Calculations with PET-OMat-S, carried out in UPET, are used to find the share of B replaced by Ga at which BP (zinc blende) has a lattice parameter a of 5.232 Å, to within 0.050 Å. At settings other than 0, 25, 75 and 100 %, no runs could be done.

Starting at 100 %, one obtains 5.506 Å. Since the search began at an end of the range and the result there is too high, only one side of the range is left to examine. The calculation at 75 % gives 5.266 Å. The result therefore agrees with the target of 5.232 Å within the tolerance, and no further run is needed.